Finding the strain along [001] under uniaxial stress that gives ZrO2 (P4_2/nmc) a desired volume per atom

Suppose we need the volume per atom of ZrO2 (P4_2/nmc) to be 11.15 Å³, within 0.01 Å³. Calculations with PBEsol in VASP tell us which strain along [001] under uniaxial stress achieves this. Calculations are available only at the following settings: -0.5, 0, +0.5 and +1 %.

The first run, at 0 %, gives 11.10 Å³.

The value so far is too low. Since stretching a crystal usually gives it more volume, the next setting to try is +1 %, which gives 11.19 Å³.

From a linear estimate based on the last two runs, the target should be reached near +0.56 %. The closest setting we can use is +0.5 %, and it yields 11.14 Å³.

With that, the target is met within the tolerance, and the search ends.